Tuning the band gap of C (P6_3/mmc) by thickness of a hydrogen-capped film with (10-11) faces

The question here is the thickness of a hydrogen-capped film with (10-11) faces at which the band gap of C (P6_3/mmc) comes to 3.038 eV, within 0.050 eV. It is answered by calculations with PBE+D3 in VASP 6.6.1. The structures entering these calculations are those obtained earlier by relaxation with PBE. Calculations can be done at 4.8, 8.7, 12.5 and 16.4 Å and at no other setting.

Starting at 8.7 Å, the result is 2.438 eV.

This is too low, and one run does not show which way to go, so a second run is made at 4.8 Å. It gives 3.032 eV. This is within the tolerance, and the search ends.